Using GPAW at the PBE level, I search 14 crystals of space group Pmm2 for a volume per atom of 22.422 Å³, with a tolerance of 0.700 Å³, calculating one candidate at a time.

For guidance, the table below gives the known mean atomic mass of each candidate.

\begin{tabular}{lr}
\hline
candidate & mean atomic mass (u) \\
\hline
Zr3Si5Ge8 & 62.20 \\
Ca2TiSnO6 & 34.27 \\
TaMo3As4 & 96.06 \\
TiVSiGe & 49.88 \\
Ba2TiSnO6 & 53.72 \\
V2GeSnH2 & 49.21 \\
AlBSbP & 47.63 \\
AlGaIn2As4 & 78.25 \\
CaSn2PbO6 & 58.07 \\
NiIrW2 & 154.65 \\
Sr2TiSnO6 & 43.78 \\
Cd4TeSe2S & 95.91 \\
Al2In2BiSbAs2 & 95.52 \\
ZrSbS2 & 69.28 \\
\hline
\end{tabular}

Among crystals of space group Pmm2, a higher mean atomic mass has mostly gone with a larger volume per atom in earlier results, and I rely on this to choose among the candidates. V2GeSnH2 is calculated first and gives 11.805 Å³. Since the value is too low, the next candidate should have a higher mean atomic mass. I take Cd4TeSe2S (95.91 u), which yields 30.013 Å³. A linear estimate from the last two points gives a mean atomic mass of about 76.44 u. I therefore calculate AlGaIn2As4, with 78.25 u the closest remaining, and get 26.429 Å³. From a linear estimate based on the last two results, I expect the target near a mean atomic mass of 58.51 u. The nearest remaining candidate is CaSn2PbO6, at 58.07 u, which yields 13.899 Å³. Following a straight line through the last two results, the target should lie near a mean atomic mass of 71.80 u. The closest remaining candidate, ZrSbS2 at 69.28 u, gives 22.390 Å³. I therefore take this crystal as the one I was looking for, since its result meets the target within the tolerance. In total I made five runs.